Selecting among crystals of space group P3m1 by Debye temperature

Among 10 crystals of space group P3m1, we want the one whose Debye temperature lies within 7 K of 329 K. We calculate the Debye temperature for one candidate at a time with SevenNet-0, using SevenNet. For each candidate we already have the volume per atom from previous calculations, as listed here:

```json
[
  {"candidate": "AlCoAu", "volume per atom (Å³)": 14.38},
  {"candidate": "InNi2AgBi", "volume per atom (Å³)": 18.77},
  {"candidate": "ZnCd2HgSe4", "volume per atom (Å³)": 28.57},
  {"candidate": "Fe2Co5Ni3", "volume per atom (Å³)": 10.50},
  {"candidate": "Al2Ga3InP6", "volume per atom (Å³)": 21.70},
  {"candidate": "LiNbS2", "volume per atom (Å³)": 16.23},
  {"candidate": "MgZn2CdO4", "volume per atom (Å³)": 13.44},
  {"candidate": "InNi2CuBi", "volume per atom (Å³)": 17.41},
  {"candidate": "InNi2AuBi", "volume per atom (Å³)": 18.86},
  {"candidate": "ZrHfSnS6", "volume per atom (Å³)": 21.09}
]
```

Earlier results for crystals of space group P3m1 show that those with a larger volume per atom mostly have a lower Debye temperature. We use this to guide the choice of the next candidate. First up is InNi2CuBi, with a calculated Debye temperature of 166 K. To bring the value up toward the target, we try a smaller volume per atom. MgZn2CdO4, at 13.44 Å³, gives 351 K. A straight line through the last two results suggests a volume per atom near 13.91 Å³. AlCoAu, at 14.38 Å³, is the nearest remaining candidate and yields 270 K. The search ends without a result. Its guiding rule points to a volume per atom in the range 13.44 Å³ to 14.38 Å³, but the list of untried candidates contains nothing in that range. For reference, the closest value obtained was 351 K, for MgZn2CdO4.